The aim is to find the biaxial strain in its plane at which the minimum direct gap of MoO2 (single layer) reaches 1.59 eV, within 0.01 eV. This is determined by a series of RPBE calculations in GPAW. Calculations are available only at the following settings: 0, +1, +2 and +4 %.

At 0 %, the initial calculation yields 1.72 eV. The first run lay at the limit of the available settings, and its value is too high. Of the settings left, +2 % is taken next. The result is 1.59 eV. The target of 1.59 eV is thereby met within the tolerance, and the search stops here.